Finding the pressure that gives Ba3Ti2SnO9 (P4/mmm) the mean nearest-neighbour distance we want

To find the pressure at which the mean nearest-neighbour distance of Ba3Ti2SnO9 (P4/mmm) comes to 2.135 Å (within 0.002 Å), I did a series of rigid-ion Morse calculations with LAMMPS 22 Jul 2025. For the setting itself, the options are limited to 0, 4, 8 and 12 GPa.

Starting at 0 GPa, the calculation gave 2.168 Å. With the current value too high, and given that pressure usually brings the atoms closer together, the sensible next step was 8 GPa. It produced 2.136 Å. That was close enough, so the search ended after two runs.